# Screening crystals that contain gallium for a target formation energy

Aim: find which of 10 crystals that contain gallium has a formation energy of −0.4945 eV/atom, within 0.0500 eV/atom. The formation energy is calculated with LDA in CP2K, one candidate at a time. For every candidate, the mean atomic mass is known in advance. It is listed below.

| candidate | structure | mean atomic mass (u) |
|---|---|---|
| Ga4As3P | P-43m | 67 |
| GaInAsP | R3m | 73 |
| GaIn5As3N3 | Cm | 76 |
| GaAlSb2 | Pmn2_1 | 85 |
| GaB5P2N4 | Amm2 | 20 |
| ScAl2GaO6 | R3 | 26 |
| ScGa2BN4 | Cm | 31 |
| Ga4BiSb3 | Pmm2 | 107 |
| Ga3AsN2 | I-4m2 | 52 |
| ScGaS3 | P3m1 | 42 |

Earlier data on crystals that contain gallium: mean atomic mass and formation energy mostly rise together. So a higher mean atomic mass points to a higher formation energy. This guides the selection. Start with ScGaS3. The run gives −1.4755 eV/atom. The last result is too low, so the search moves to a higher mean atomic mass. GaIn5As3N3 (76 u) gives −0.0717 eV/atom. A straight line through the last two results puts the target at a mean atomic mass of about 66 u. Of the candidates left, Ga4As3P comes nearest with 67 u, and it gives −0.3504 eV/atom. A linear estimate places the target near a mean atomic mass of 62 u. The next candidate is Ga3AsN2 (52 u), the closest of those remaining, with a result of −0.3743 eV/atom. Search ended. Based on the results so far and the search rule, the wanted crystal should have a mean atomic mass between 42 u and 52 u. No untried candidate lies in this range. The closest result was that of Ga3AsN2, with −0.3743 eV/atom.